### Finding the thickness of a film with (10-10) faces at which MgTe (wurtzite) reaches a given minimum direct gap

At which thickness of a film with (10-10) faces does the minimum direct gap of MgTe (wurtzite) reach 2.43 eV, within 0.01 eV? Calculations with LDA in VASP answer this. No setting other than 4, 7.9, 11.9 and 15.8 Å can be run.

Starting at 15.8 Å, we obtain 2.40 eV.

With the first run at an extreme setting and its value too low, the search can only continue to one side. 11.9 Å gives 2.43 eV. That is within tolerance, so no further run is needed. The search took two runs.